The aim was to find the uniaxial strain along x at which the shortest interatomic distance of GaN (wurtzite) reached 1.937 Å, within 0.001 Å. Calculations with LDA in the unnamed code were used to answer this. The workflow allowed runs at 0, +1.2, +1.8 and +3 % and at no other settings.

The first run, at 0 %, gave 1.927 Å. The run left the value too low. As stretching a crystal usually moves its atoms apart, the setting was moved to +1.2 %, and the result was 1.933 Å.

Following a straight line through the last two points, the target was expected at about +2.00 %. The next run, at +1.8 %, gave 1.936 Å. This was within the tolerance of the target, and the search ended after three runs.